The question is at which pressure the lattice parameter a of Al5BN6 (P3m1) comes to 3.028 Å, within 0.002 Å. It was answered by calculations with r2SCAN using VASP 6.6.1. The settings available for the runs are limited to 0, 2.5, 5, 7.5 and 10 GPa.

The calculation at 0 GPa, the first of the series, gave 3.032 Å.

The result up to this point was too high. This, together with the fact that pressure usually shortens the lattice parameters, led to 5 GPa being calculated next, and 3.010 Å was obtained.

The results at 0 GPa and 5 GPa bracket the target. At 2.5 GPa, between them, 3.021 Å was obtained.

No setting was found to meet the target. Results for 0 GPa and 2.5 GPa, which are adjacent among the available settings, enclose 3.028 Å, yet both lie outside the tolerance. Linear interpolation places the target near 0.9 GPa. The closest result, 3.032 Å, was obtained for 0 GPa.